We are given 10 crystals that contain titanium and need one with a longitudinal speed of sound of 5.55 km/s, to within 0.08 km/s. Candidates are calculated one by one using MACE-MPA-0 in MACE.

Earlier calculations give the following values of volume per atom for the candidates.

| candidate | structure | volume per atom (Å³) |
|---|---|---|
| TiNb2Ru3 | P4/mmm | 15.5 |
| TiTa2Si4Ge2 | C2 | 14.8 |
| ZrHfTi2Mo2N6 | Pm | 10.7 |
| Ti2Co3Ag | R-3m | 14.0 |
| BaSrTi2O6 | Fm-3m | 12.7 |
| Ti2VSi4Ge2 | C222 | 14.2 |
| ZrTiNi4Si4 | Cmmm | 13.4 |
| Hf2Ti2NbC5 | Imm2 | 11.4 |
| TiMo3N2 | Imm2 | 12.1 |
| TiVCN | P4mm | 9.4 |

Earlier results for crystals that contain titanium show that those with a larger volume per atom mostly have a lower longitudinal speed of sound. This guides the choice of the next candidate.

We begin with TiMo3N2 and obtain 6.76 km/s.

To bring the result down, the search picks a crystal with a larger volume per atom: Ti2VSi4Ge2 (14.2 Å³). It gives 7.64 km/s.

Here the rule of thumb fails: Ti2VSi4Ge2 lies further from the target, so more than volume per atom matters. The search proceeds. To bring the result down, the search picks a crystal with a larger volume per atom: TiNb2Ru3 (15.5 Å³). It gives 5.60 km/s.

Since this crystal meets the target, the search is complete after three runs.